We look among 15 crystals that contain lead for one with a bulk modulus of 151 GPa, within 4 GPa. The bulk modulus is calculated for one candidate at a time, with SevenNet-l3i5 in SevenNet. Earlier calculations provide the following values of mean nearest-neighbour distance.

```json
[
  {"candidate": "Sn3PbTe4 (Pm-3m)", "mean nearest-neighbour distance (Å)": 3.23},
  {"candidate": "KPbBr3 (cubic perovskite)", "mean nearest-neighbour distance (Å)": 3.23},
  {"candidate": "CaSnPb2 (P4/mmm)", "mean nearest-neighbour distance (Å)": 3.47},
  {"candidate": "ErZnPb (half-Heusler)", "mean nearest-neighbour distance (Å)": 2.88},
  {"candidate": "SiPbC2 (R3m)", "mean nearest-neighbour distance (Å)": 2.00},
  {"candidate": "GePb2S3 (P-3m1)", "mean nearest-neighbour distance (Å)": 2.89},
  {"candidate": "CaTi2PbO6 (Pmm2)", "mean nearest-neighbour distance (Å)": 1.97},
  {"candidate": "MgPbSeS (R3m)", "mean nearest-neighbour distance (Å)": 2.78},
  {"candidate": "Ba2HfPbO6 (Fm-3m)", "mean nearest-neighbour distance (Å)": 2.28},
  {"candidate": "GePb2C (R3m)", "mean nearest-neighbour distance (Å)": 2.52},
  {"candidate": "HfSi4PbN8 (P1)", "mean nearest-neighbour distance (Å)": 1.78},
  {"candidate": "MoPb3O8 (Immm)", "mean nearest-neighbour distance (Å)": 2.05},
  {"candidate": "Si3Sn2Pb3 (Pm)", "mean nearest-neighbour distance (Å)": 2.62},
  {"candidate": "Si2Sn3Pb3 (P3m1)", "mean nearest-neighbour distance (Å)": 2.77},
  {"candidate": "Ni3SnPbS2 (R-3m)", "mean nearest-neighbour distance (Å)": 2.36}
]
```

Earlier results for crystals that contain lead show that a larger mean nearest-neighbour distance mostly goes with a lower bulk modulus. This guides the choice.

A first calculation, for ErZnPb, gives 65 GPa.

Below the target, the search moves to a smaller mean nearest-neighbour distance and takes CaTi2PbO6 (1.97 Å). This gives 66 GPa.

Since the value is too low, we try HfSi4PbN8. Its mean nearest-neighbour distance of 1.78 Å is smaller. The result is 151 GPa.

The result is close enough to 151 GPa, so this is the crystal looked for.